## Search over strain along [11-20] under uniaxial stress for the extinction coefficient at 589 nm of SnS2 (P6_3mc)

Looking for the strain along [11-20] under uniaxial stress that gives SnS2 (P6_3mc) an extinction coefficient at 589 nm of 0.574 (within 0.006). Using rev-vdW-DF2 in VASP. Settings are limited to -2, -1, 0, +1 and +2 %. Other values cannot be run.

First run at 0 %: 0.521. Too low. One run does not show which way to go. Second run at -1 %: 0.483. A line through the last two points hits the target near +1.4 %. Closest option is +1 %. Got 0.549. From a straight line through the last two results: about +1.8 %. Nearest setting, +2 %, gives 0.573. That is within the tolerance. We stop here.